Which of 9 films with (11-20) faces has an ionisation energy of 4.323 eV within 0.050 eV is determined by PBEsol calculations in GPAW, one candidate at a time. Each candidate's band gap, as obtained in earlier calculations, is given in the table.

```
candidate        crystal structure             film  band gap (eV)
Na2HCl(11-20)                 R-3m            3.7 Å          3.500
TiSiC2(11-20)                  R3m            9.5 Å          0.758
MgZnPI(11-20)                 P3m1            4.3 Å          2.246
SiSn3(11-20)                  P3m1  8.8 Å, H-capped          1.131
AgBiS2(11-20)                 R-3m            4.0 Å          1.260
BaPbS2(11-20)                 R-3m            6.5 Å          0.579
BaTiSe3(11-20)                P3m1            6.8 Å          1.296
CsRbSnF6(11-20)               P3m1           12.4 Å          5.083
Al2TeC(11-20)                  R3m            9.1 Å          0.422
```

The choice is guided by earlier results for films with (11-20) faces: where the band gap is larger, the ionisation energy is mostly higher as well.

MgZnPI(11-20) comes first and gives 5.601 eV. Too high, so we move to a smaller band gap: BaPbS2(11-20), with 0.579 eV, gives 3.604 eV. The last two results, joined by a straight line, point to a band gap of about 1.179 eV. The nearest candidate left is SiSn3(11-20) (1.131 eV), which gives 4.670 eV. By a straight line through the two latest results, the target lies near a band gap of 0.951 eV. TiSiC2(11-20), at 0.758 eV, is nearest and gives 4.289 eV. The result is within tolerance, and the search ends with this crystal after four runs.